The question is which of 13 crystals that contain fluorine has a band gap of 3.467 eV, to within 0.200 eV. The band gap is calculated for one candidate at a time with GPAW at the LDA level. Earlier calculations give the formation energy of each candidate, as listed in the table below.

```
candidate                  formation energy (eV/atom)
TiTl4SnF12 (P-3m1)                             -2.628
Sc2BrNF2 (P-6m2)                               -2.837
ZnCdF4 (Cmmm)                                  -2.377
CsGaF4 (I-4m2)                                 -2.771
BaCuTeF (P4/nmm)                               -2.016
Hg3PbF8 (Pm-3m)                                -1.862
CaLiF3 (cubic perovskite)                      -3.600
SnF2 (fluorite)                                -2.349
Ag2ClF (P4/mmm)                                -0.699
HgPb3F8 (Pm-3m)                                -2.287
MgZnF4 (Cmmm)                                  -3.133
RbCdF3 (cubic perovskite)                      -2.593
NaYF4 (R-3m)                                   -3.891
```

Which candidate to try is decided with reference to crystals that contain fluorine, for which earlier work shows that a higher formation energy is mostly accompanied by a smaller band gap.

1. The calculation for SnF2, the first candidate, yields 3.055 eV.
2. The next candidate, TiTl4SnF12, has a lower formation energy, namely -2.628 eV/atom, since the last result was too low. Its value is 3.551 eV.

This is the crystal that was looked for, and no further candidates need be examined.